At which strain along [110] under uniaxial stress does the Fermi velocity of NbMo (CsCl type) reach 8.68 ×10⁵ m/s, within 0.01 ×10⁵ m/s? Calculations with PBEsol in FLEUR answer this. The accessible settings are limited to -3, -2, -1 and 0 %.

The search begins at 0 %, giving 8.71 ×10⁵ m/s. Since the first run, at an extreme setting, came out too high, only the settings on one side remain. Setting -1 % follows and gives 8.68 ×10⁵ m/s. This meets the target within the tolerance, and no further runs are needed.